Setting the mean nearest-neighbour distance of W (bcc) through adjustment of the share of W replaced by Au

The question addressed here is which share of W replaced by Au gives W (bcc) a mean nearest-neighbour distance of 2.747 Å, to within 0.005 Å. Runs are carried out with PBEsol in SIESTA 5.4.2. The set of permitted settings is limited to 0, 25, 50, 75 and 100 %, and any run must use one of these.

At 100 %, the starting point, the result is 2.819 Å.

Next is 50 %, which gives 2.771 Å. It was chosen because the first run, at an extreme of the range, gave a value above the target, so only one side of the range was left to search.

Fitting a straight line to the last two results puts the target at roughly 25 %. The closest setting that can be used is 25 %, and it gives 2.761 Å.

The step helped but fell short, and so 0 %, beyond it, is tried next. It gives 2.738 Å.

The target of 2.747 Å falls between the results for 0 % and 25 %, two neighbouring settings, and outside the tolerance of both. The search therefore closes with no setting found. The nearest result is 2.738 Å, from 0 %, and a straight-line estimate places the target at about 10 %.

For reference, the runs are summarised below in the sequence in which they were made.

| share replaced (%) | mean nearest-neighbour distance (Å) |
|---|---|
| 100 | 2.819 |
| 50 | 2.771 |
| 25 | 2.761 |
| 0 | 2.738 |